Identifying a crystal among crystals that contain tin with a required band gap

The aim is to find, among 11 crystals that contain tin, a crystal whose band gap is 0.97 eV to within 0.05 eV. Candidates are calculated one after another using r2SCAN in the unnamed code. The volume per atom of each candidate is known from earlier calculations and is listed below.

```
candidate	structure	volume per atom (Å³)
ZnSnN2	R-3m	11.19
SnO	rock salt	16.35
Si3Sn	P-4m2	23.43
SnSe2	P4_2/mnm	27.81
CoSn3	Fm-3m	23.35
SiSn2	fluorite	25.73
Mg2Sn	antifluorite	25.76
SnSe	P4mm	27.27
SnSe2	P6_3/mmc	23.60
Cu2ZnSnSe4	I-4	23.11
SnO2	P4_2/nmc	11.40
```

Earlier results for crystals that contain tin show that those with a larger volume per atom mostly have a smaller band gap. This relation guides the choice of the next candidate.

1. The first candidate is SnSe2 (P4_2/mnm), with a band gap of 0.00 eV.
2. The value lies below the target. Moving to a smaller volume per atom, the next choice is SnO (volume per atom: 16.35 Å³), with the result 1.00 eV.

Since the value is sufficiently close to the target of 0.97 eV, this is the crystal that was being looked for. The search required two runs.